# Finding the strain along [100] under uniaxial stress that gives Zr3HfN4 (C2/m) a chosen volume per atom

My aim was to find the strain along [100] under uniaxial stress for which the volume per atom of Zr3HfN4 (C2/m) comes to 11.731 Å³ with an accuracy of 0.007 Å³. I did this with PBEsol in VASP. I could only run the calculations at -1.5, -0.75, 0, +0.75 and +1.5 %.

I started at -1.5 % and got 11.618 Å³. The value so far was too low. Since stretching a crystal usually gives it more volume, I moved to 0 %, which gave 11.689 Å³. A straight line through the last two runs reaches the target at about +0.89 %. The nearest setting I could use was +0.75 %, and it gave 11.726 Å³. Since this lies within the tolerance, I took it as the final result and stopped.